**Which biaxial strain in the (001) plane gives CdHg2SnSe4 (Pmmm) the wanted volume per atom**

At which biaxial strain in the (001) plane does the volume per atom of CdHg2SnSe4 (Pmmm) reach 22.54 Å³, within 0.05 Å³? We answer this with PBEsol calculations in VASP. Our setup supports runs at -4.5, -3, -1.5 and 0 % only.

We start at 0 % and obtain 23.48 Å³. The value so far is too high. Since stretching a crystal usually gives it more volume, the search moves to -3 %, which gives 22.83 Å³. A straight line through the last two runs reaches the target at about -4.3 %. The nearest available setting is -4.5 %, which gives 22.55 Å³. This value falls within the tolerance, and the search concludes.